# Finding a crystal with a target volume per atom among crystals of space group C2/m that contain oxygen

We want to find, among 10 crystals of space group C2/m that contain oxygen, one with a volume per atom of 10.642 Å³ (within 0.400 Å³). Each candidate is calculated in turn using r2SCAN in the unnamed code. For each candidate, the known mean atomic mass is given in the following table.

```
candidate     mean atomic mass (u)
YNbO4                           41
V3IrO8                          39
Mg2As2O7                        28
KTlO                            86
ScZn2Al2InO8                    34
GaInAu2O4                       80
NaCu7O4                         44
V3MoO8                          31
TlAu7O4                        137
MgTiO3                          24
```

Among crystals of space group C2/m that contain oxygen, the earlier results show a trend: a higher mean atomic mass mostly comes with a larger volume per atom. This tells us where to look.

Starting with GaInAu2O4, the calculated volume per atom is 13.341 Å³.

That is too high, so the next candidate should have a lower mean atomic mass: NaCu7O4, with 44 u. It gives 13.507 Å³.

For NaCu7O4 the result moved away from the target, which shows that the mean atomic mass alone is not a reliable guide. Since the result is too high, I moved to a crystal with a lower mean atomic mass, namely Mg2As2O7 (28 u), which gives 11.813 Å³.

This is too high. Going to a lower mean atomic mass leads to MgTiO3, at 24 u, which gives 10.438 Å³.

That is within tolerance, so this crystal is the answer to the search.